This section describes a search among 10 crystals of space group P-3m1 for a refractive index at 589 nm of 3.0, with a tolerance of 0.1. Calculations are performed with PBEsol in VASP, one candidate at a time. The following table lists the minimum direct gap of every candidate, as known from earlier calculations.

| candidate | minimum direct gap (eV) |
|---|---|
| Mg4ZnCdO6 | 2.19 |
| LaLuAl2O6 | 3.63 |
| BaHfAs2O8 | 3.80 |
| BaHfSb2O8 | 2.41 |
| BaHfN2O8 | 3.11 |
| Mg4ZnHgO6 | 1.17 |
| CaAg2S2 | 0.77 |
| BaHfP2O8 | 4.55 |
| Mg4ZnSnO6 | 1.07 |
| Y2Se3 | 1.50 |

The choice of candidates is guided by earlier results for crystals of space group P-3m1, in which a larger minimum direct gap mostly goes with a lower refractive index at 589 nm.

As the first candidate, BaHfSb2O8 is calculated, and its refractive index at 589 nm comes out as 2.1. A smaller minimum direct gap is sought in the next candidate because the last result lies below the target. This leads to Mg4ZnSnO6, with 1.07 eV, which gives 1.9. The calculation of Mg4ZnSnO6 does not follow the rule of thumb, as the result moved away from the target. Other factors besides the minimum direct gap are thus involved, and the search continues. A smaller minimum direct gap is sought in the next candidate because the last result lies below the target. This leads to CaAg2S2, with 0.77 eV, which gives 3.0. The target is thereby met within the tolerance, and this crystal is taken as the one looked for.